Goal: a density of 3.895 g/cm³ (within 0.004 g/cm³) for SiGe (P-6m2), to be reached by adjusting the strain along [11-20] under uniaxial stress. All runs used Tersoff in LAMMPS. Runs were possible only at -2, -1, 0, +1 and +2 %.

First run at 0 %: 3.929 g/cm³. Since the value was too high and stretching a crystal usually lowers its density, the setting was moved to +1 %. That run gave 3.907 g/cm³. The last two results, joined by a straight line, put the target near +1.5 %. The next run was at +2 %, the closest available, and gave 3.885 g/cm³. Neither +1 % nor +2 % gave a result within the tolerance, although the target of 3.895 g/cm³ fell between them and no setting lay between the two. The nearest result was 3.885 g/cm³, from +2 %. Interpolating linearly between them gave an estimate of about +1.5 %.